The aim is to determine at which strain along [001] under uniaxial stress the volume per atom of TaP (I4_1md) reaches 15.32 Å³, within 0.01 Å³. This is addressed with calculations at the LDA level in GPAW. Calculations are available only at -2, -1, 0, +1 and +2 %.

At +1 %, the starting point, the calculation gives 15.26 Å³.

So far the result is too low. It is known that stretching a crystal usually gives it more volume. The search therefore moves to +2 %, and the result there is 15.33 Å³. The value is thus close enough to the target of 15.32 Å³, and the search concludes.